# Choosing the biaxial strain in the (001) plane that gives Co3NiSi8 (Pmmm) a target density

Let us find the biaxial strain in the (001) plane at which Co3NiSi8 (Pmmm) reaches a density of 4.906 g/cm³, to within 0.008 g/cm³. We try settings one at a time, calculating each with UPET at the PET-OMAD-S level. Only the settings 0, +1, +2 and +3 % are open to us, so we work with these.

At +1 %, the first calculation gives 5.011 g/cm³.

The current value is too high, and stretching a crystal usually lowers its density. Both together point to +3 % as the next setting. Running it gives 4.909 g/cm³. This meets the target of 4.906 g/cm³ within the tolerance, which took two runs in all.